### Finding the share of Ni replaced by Pd that gives Ni (fcc) the shear modulus we want

Here is how I looked for the share of Ni replaced by Pd that brings the shear modulus of Ni (fcc) to 80 GPa, within 3 GPa. All runs used PET-OMat-S in UPET 0.3.1. Keep in mind that the calculations can only be done at 0, 25, 50, 75 and 100 %.

The first run, at 100 %, gave 36 GPa. After the first result came back too low at an end of the range, the search could only go one way. 75 % was next in line and returned 54 GPa. A linear estimate from the last two runs gives about 39 %. Running at 50 %, the nearest setting available, gave 66 GPa. Going by a straight line through the last two points, about 21 % should hit the target. The nearest setting, 25 %, gave 80 GPa. With that, the target of 80 GPa is met within the tolerance, and the search is done.